This section seeks the share of Sn replaced by Pb at which Si4Ge3Sn4C5 (Pm) attains a lattice parameter c of 12.5099 Å, to within 0.0090 Å, using r2SCAN as implemented in the unnamed code. Calculations are available only at 0, 25, 50, 75 and 100 %, so the answer can be given only in terms of these settings.

The first run, at 0 %, gives 12.0851 Å.
With the first run at one end of the range producing a value that was too low, only settings lying on one side were left to examine. Of these, 50 % came next, and the result was 12.3414 Å.
Drawing a straight line through the two most recent runs places the target at roughly 83 %, so the next run is made at the nearest available setting, 75 %, and gives 12.5045 Å.
This lies within the tolerance of the target, and the search therefore ends here.